# Screening crystals that contain tungsten by density

Here, 15 crystals that contain tungsten are candidates. One of them should have a density of 3.500 g/cm³, within 0.300 g/cm³. The candidates are calculated one by one with LDA, using GPAW.

The table below gives the known mean atomic mass of every candidate.

| candidate | structure | mean atomic mass (u) |
|---|---|---|
| WAs | I4_1md | 129.38 |
| WMoTe2S2 | Cm | 99.85 |
| WMo3 | Cmmm | 117.92 |
| NaWO3 | cubic perovskite | 50.97 |
| V3W | P4/mmm | 84.17 |
| WMoO6 | P4mm | 46.97 |
| WMoO4 | P-6m2 | 57.30 |
| W2Si3Ge | Aem2 | 87.43 |
| HfZn6W | P4/mmm | 94.33 |
| WSiO4 | F-43m | 45.99 |
| W3MoSe7S | P3m1 | 102.69 |
| VW | CsCl type | 117.39 |
| WPbO4 | I4_1/a | 75.84 |
| W2C | P-31m | 126.56 |
| W2SeS3 | P3m1 | 90.47 |

The choice is guided by earlier results for crystals that contain tungsten. In these, a higher mean atomic mass mostly went with a higher density.

The first choice is WMo3, with a result of 12.957 g/cm³. The result is too high. A lower mean atomic mass is therefore sought. WMoO6 is chosen (46.97 u), and it gives 5.816 g/cm³. This is too high. So a crystal with a lower mean atomic mass is taken next: WSiO4, with 45.99 u. It gives 3.530 g/cm³. The crystal sought has therefore been found.